The task is to find which of 14 crystals of three elements has a density of 9.544 g/cm³, to within 0.300 g/cm³. The density is calculated for one candidate at a time with LDA in VASP. The mean atomic mass of each candidate is already known and is listed below.

```json
[
  {"candidate": "KNaCl2", "structure": "R-3m", "mean atomic mass (u)": 33.2},
  {"candidate": "NaTiO3", "structure": "cubic perovskite", "mean atomic mass (u)": 23.8},
  {"candidate": "Ba2IrO4", "structure": "I4/mmm", "mean atomic mass (u)": 75.8},
  {"candidate": "ZnCd3S4", "structure": "P-43m", "mean atomic mass (u)": 66.4},
  {"candidate": "Ti3AlC", "structure": "Pm-3m", "mean atomic mass (u)": 36.5},
  {"candidate": "LaRu2P2", "structure": "I4/mmm", "mean atomic mass (u)": 80.6},
  {"candidate": "Li2HfN2", "structure": "P-3m1", "mean atomic mass (u)": 44.1},
  {"candidate": "Ga3AlN4", "structure": "Pm", "mean atomic mass (u)": 36.5},
  {"candidate": "Mg2NCl", "structure": "R-3m", "mean atomic mass (u)": 24.5},
  {"candidate": "GaReSi", "structure": "P4/nmm", "mean atomic mass (u)": 94.7},
  {"candidate": "SrCu2As2", "structure": "I4/mmm", "mean atomic mass (u)": 72.9},
  {"candidate": "ZrRuAs", "structure": "P-62m", "mean atomic mass (u)": 89.1},
  {"candidate": "H4BrN", "structure": "P-43m", "mean atomic mass (u)": 16.3},
  {"candidate": "PtTeSe", "structure": "P3m1", "mean atomic mass (u)": 133.9}
]
```

The selection draws on earlier results for crystals of three elements, in which a higher mean atomic mass has mostly been accompanied by a higher density. First candidate: Ba2IrO4, giving a density of 8.498 g/cm³. This is below the target, so a crystal with a higher mean atomic mass was chosen next: ZrRuAs, whose mean atomic mass is 89.1 u. It gives 9.349 g/cm³. This crystal fits the target, and the search stops here.